Candidates from a set of 14 crystals that contain boron are calculated in turn, with PET-OMAD-S in UPET, until one has an elastic constant C44 within 5.00 GPa of 55.73 GPa.

The table lists the formation energy of each candidate, taken from earlier calculations.

```
candidate	structure	formation energy (eV/atom)
Ta6Si2B	P-62m	-0.5625
AlGa2BN4	P3m1	-0.7589
B3SbAsP	P3m1	0.0643
AlB12C2	R-3m	-0.0499
AlBSbP	P3m1	-0.0675
AlB5N6	P3m1	-1.1647
Al6GaBSb8	P-42m	-0.0111
AlBSb2	R3m	0.3062
Ti2GaB	P6_3/mmc	-0.4413
Al2GaBN4	P3m1	-0.9874
HfTi3B8	P6/mmm	-1.0899
InBAs2	R3m	0.2547
Sc6InB2Sb	P4/mmm	-0.5794
Al2BAsP2	I-4m2	-0.2360
```

For crystals that contain boron, earlier results indicate that the elastic constant C44 is mostly lower where the formation energy is higher. This serves as a guide.

The first candidate is Ti2GaB. Its elastic constant C44 comes out as 83.29 GPa.

To bring the value down, a candidate with a higher formation energy is taken: Al2BAsP2, at -0.2360 eV/atom. The result is 57.91 GPa.

This crystal fulfils the condition. The search ends after two runs.